# Picking out one of the crystals that contain indium with a given effective electron mass

Here there are 10 crystals that contain indium, and the goal is the one whose effective electron mass comes to 0.080 mₑ, within 0.020 mₑ. Each candidate is calculated separately with LDA, using FLEUR. The crystal structures were relaxed beforehand with PBEsol, and these calculations start from those structures.

From earlier calculations we already know the minimum direct gap of each candidate, which is listed here:

| candidate | structure | minimum direct gap (eV) |
|---|---|---|
| YInN2 | P3m1 | 0.74 |
| AlInO3 | R32 | 2.79 |
| Al2InSb3 | P3m1 | 0.51 |
| ScInN2 | I-42d | 2.32 |
| ScAlInN3 | P3m1 | 2.14 |
| SrLaInO4 | I4mm | 3.62 |
| AlIn2AsP2 | I-4m2 | 0.73 |
| Al2InN3 | I-4m2 | 1.77 |
| AlInAs2 | P-4m2 | 0.50 |
| Al2GaInN4 | P-42m | 1.94 |

For crystals that contain indium, earlier results show that the minimum direct gap and the effective electron mass mostly rise together, with a larger minimum direct gap going along with a larger effective electron mass, and that guides the search.

We start with Al2InSb3, and its effective electron mass comes out as 0.041 mₑ. We're below the target, so we pick AlIn2AsP2, whose minimum direct gap of 0.73 eV is larger. That gives 0.068 mₑ. With that result, close to 0.080 mₑ, this crystal is the one the search was looking for.